# TiGa5Cu2 (I4/mmm): the biaxial strain in the (001) plane required for a specified strain normal to the plane

Calculations with PBEsol in GPAW 26.7.0 were used to establish the biaxial strain in the (001) plane at which TiGa5Cu2 (I4/mmm) attained a strain normal to the plane of 1.1 %, with a tolerance of 0.1 %. The grid of settings comprised -1, -0.5, +0.5 and +1 % only.

The initial setting was −0.5 %, giving 0.6 %. Because a crystal that is stretched in a plane usually gets thinner across it, and the result up to that point was too low, −1 % was chosen next. It gave 1.1 %. This was within the tolerance, and the search ended.